Calculations at the rev-vdW-DF2 level in CP2K were used to locate the strain along [010] under uniaxial stress at which WP2 (C2/m) attains a density of 9.302 g/cm³, to within 0.009 g/cm³. Runs can be carried out only at -1.6, -0.8, 0, +0.8 and +1.6 %, with no intermediate settings.

A first calculation at 0 % gives a value of 9.206 g/cm³. It is known that stretching a crystal usually lowers its density. As the value reached so far is too low, the search moves to the side this points to, where −0.8 % gives 9.254 g/cm³. A straight line through the last two runs reaches the target at about −1.60 %. The nearest available setting is −1.6 %, which gives 9.301 g/cm³. Since this is within the tolerance, the search is complete after three runs.